The shear strain between [1-100] and [0001] at which the band gap of GeSnTeS (R3m) reaches 0.42 eV, within 0.01 eV, was determined by calculations with SCAN in VASP. The crystal structures had been relaxed with r2SCAN+rVV10 before these calculations were made. Calculations are restricted to the settings 0, +1.12, +2.25 and +3.38 %, and no others can be run.

At +3.38 %, the first run gave 0.34 eV.

Since the first run already used an extreme setting and its value came out too low, the search could only continue in one direction. The next run was made at +1.12 %, which gave 0.42 eV. With this result the target of 0.42 eV is reached within the tolerance, and the search was ended after two runs.